We look for the share of Mg replaced by Zn that brings the Grüneisen parameter of MgO (rock salt) to 1.85 (tolerance 0.03), calculating with PBEsol in VASP 6.6.1. Calculations can be done at 0, 25, 50, 75 and 100 % and at no other setting.

Run one is at 25 % and yields 1.68. That is too low. One run alone does not tell which way to go, so the next is at 50 %. It gives 1.80.

The last step helped but fell short, so we go on to 75 %, which gives 1.94. The search ends without a match. The target of 1.85 falls between the results for 50 % and 75 %, two neighbouring settings, and neither result is close enough. 50 % comes nearest with 1.80. Interpolating linearly puts the target at about 59 %.